**On the pressure at which Al5InN6 (P3m1) attains a set electronic permittivity**

At which pressure does the electronic permittivity of Al5InN6 (P3m1) come to 5.05, within 0.01? Calculations with PBEsol, run in VASP 6.6.1, are used to answer this. Runs can be performed at the following settings only: 0, 5, 10, 15 and 20 GPa.

The search begins at 0 GPa, which gives 5.11. The result from the first run, made at one end of the settings, is too high. The search is thus confined to one side, and 10 GPa follows. The value obtained is 5.00. A linear estimate from the last two runs puts the target near 5.5 GPa. The closest setting available is 5 GPa, which gives 5.05. This is within the tolerance of the target, and the search ends.